This record follows a search for the biaxial strain in the (001) plane that brings the mean nearest-neighbour distance of ZnCd2HgS4 (Pm) to 2.4311 Å, within 0.0020 Å. All runs used SevenNet-l3i5+D3(BJ) in SevenNet 0.13.0. Calculations are available only at the following settings: -3, -1.5, 0, +1.5 and +3 %.

The first run, at 0 %, gives 2.4409 Å.

Given that the value is too high and that stretching a crystal usually moves its atoms apart, the appropriate next setting is -1.5 %. It yields 2.4316 Å. With this result the target of 2.4311 Å is met, and the search ends.